Data on PbS (rock salt): Debye temperature versus share of Pb replaced by Sr

This section follows a search for the share of Pb replaced by Sr that brings the Debye temperature of PbS (rock salt) to 323.96 K, with a tolerance of 6.00 K, based on PET-OMAD-S runs in UPET 0.3.1. Runs are available at 0, 25, 75 and 100 % and at no other settings, which means the setting in question can only be one of these.

At 25 %, the first value obtained is 225.69 K. As the result is too low and the direction of change is not yet known, the next run is placed at 0 %, which yields 203.53 K. The change took the value further from the target, so the next setting, 75 %, lies on the other side. It gives 281.03 K.

The change went the right way but fell short, and a run further along, at 100 %, yields 324.53 K. Since the value is within the tolerance, the search ends at this run, having used four runs in total. By interpolation between the runs, exactly 323.96 K would fall at about 99.7 %.